## How I found the biaxial strain in the (001) plane for a chosen volume per atom in SiGeO4 (P2_1)

Here the goal is a volume per atom of 15.02 Å³ for SiGeO4 (P2_1), to within 0.02 Å³, by adjusting the biaxial strain in the (001) plane. I did the calculations with PET-OMat-S in UPET. Runs are only possible at -1.5, -1, -0.5 and 0 %, so I'll stick to those.

At 0 % the first calculation gives 15.45 Å³. So far the value is too high. We know that stretching a crystal usually gives it more volume, so the next setting I tried was -1 %. It gave 15.16 Å³. A linear estimate from the last two runs gives roughly -1.48 %, so the next run was at -1.5 %, the closest I can do, with 15.02 Å³. Since this is within the tolerance, I ended the search here.